**Selecting from crystals that contain tin by minimum direct gap**

Using LDA in GPAW, we calculate the minimum direct gap of 13 crystals that contain tin one by one until a value of 1.31 eV, within 0.10 eV, is found. The crystal structures had been relaxed with PBE before these calculations. As a guide, the known values of the mean atomic mass are listed below for each candidate.

| candidate | structure | mean atomic mass (u) |
|---|---|---|
| Ge2Sn2Te3Se | Cm | 105.6 |
| Rb2Sn2O3 | R-3m | 65.2 |
| SnO2 | P6_222 | 50.2 |
| GeSnO4 | I4_1md | 42.6 |
| Si7Ge4Sn3 | Cm | 60.2 |
| Ba2SrSn3O9 | P-3m1 | 57.5 |
| BaHf2SnO6 | P4/mmm | 70.9 |
| Ba3Ti2SnO9 | Pmm2 | 51.4 |
| Si2SnCO8 | C2 | 26.2 |
| Si3SnO8 | P-4 | 27.6 |
| SnSiO4 | P2 | 35.1 |
| HfGeSn2O8 | Cm | 51.4 |
| Si2GeSn3O12 | P2 | 37.6 |

Earlier results for crystals that contain tin show that those with a higher mean atomic mass mostly have a smaller minimum direct gap. This tendency guides the choice among the candidates.

1. For Ba2SrSn3O9, the first candidate, the minimum direct gap comes out as 0.63 eV.
2. Since the result is too low, the next candidate should have a lower mean atomic mass. We choose GeSnO4, with 42.6 u, and obtain 0.63 eV.
3. This is too low, so a crystal with a lower mean atomic mass comes next: Si3SnO8, whose mean atomic mass is 27.6 u. It gives 3.93 eV.
4. The last two results define a straight line that reaches the target at a mean atomic mass of about 39.5 u. The nearest candidate still available is Si2GeSn3O12, with 37.6 u, and its result is 1.81 eV.

For the wanted crystal, the guiding rule and the computed results point to a mean atomic mass in the range from 37.6 u to 42.6 u. None of the candidates not yet tried lies within that range, and so the search stops after the four runs. The nearest value we obtained was 1.81 eV, for Si2GeSn3O12.